I want to find the biaxial strain in the (010) plane at which TaNbP2 (Imm2) has a mean nearest-neighbour distance of 2.532 Å, to within 0.002 Å. The runs use r2SCAN in VASP. Runs are possible only at the following settings: -2.4, -1.2, 0, +1.2 and +2.4 %.

I start at +1.2 %, which gives 2.543 Å. So far the result is too high. It is known that stretching a crystal usually moves its atoms apart. That points to -1.2 % as the next setting, and it gives 2.518 Å.

The straight line through the two latest points crosses the target at roughly +0.1 %. At 0 %, the nearest setting, the value is 2.531 Å. This lies within the tolerance of the target, so the search ends here.